### Identifying a crystal with the required transverse speed of sound among crystals that contain lead

Among 13 crystals that contain lead, which one has a transverse speed of sound of 1.424 km/s, to within 0.070 km/s? Candidates are calculated one after the other with PBE in Quantum ESPRESSO. The known values of mean atomic mass for the candidates are given below.

| candidate | structure | mean atomic mass (u) |
|---|---|---|
| PbTiO3 | cubic perovskite | 60.61 |
| ZrTiPb2O6 | P4mm | 64.95 |
| HfNiPb | half-Heusler | 148.13 |
| Li4PbSe2I2 | P4/mmm | 71.86 |
| PbZrO3 | cubic perovskite | 69.28 |
| CsPbCl3 | cubic perovskite | 89.29 |
| SrHf2PbO6 | P4/mmm | 74.78 |
| Si5PbC6 | P31m | 34.97 |
| SnPb3Te4 | Pm-3m | 156.34 |
| Ni3PbC | Pm-3m | 79.06 |
| Ba2ZrPbO6 | Fm-3m | 66.91 |
| WPb2 | P6_422 | 199.41 |
| ZrSnPb2O6 | P4/mmm | 72.03 |

Among crystals that contain lead, a higher mean atomic mass has mostly been found together with a lower transverse speed of sound in earlier results, and the search is directed accordingly.

Starting with CsPbCl3, the result obtained is 1.544 km/s. This is too high, so a crystal with a higher mean atomic mass is chosen next: SnPb3Te4, with a mean atomic mass of 156.34 u. It gives 1.821 km/s. The result for SnPb3Te4 moved away from the target, contrary to the rule of thumb, which shows that the mean atomic mass is not the only factor. The search continues. Since the result exceeds the target, the next candidate should have a higher mean atomic mass. WPb2, at 199.41 u, is selected and yields 1.450 km/s. With 1.450 km/s, WPb2 satisfies the target, and no further candidates need to be calculated.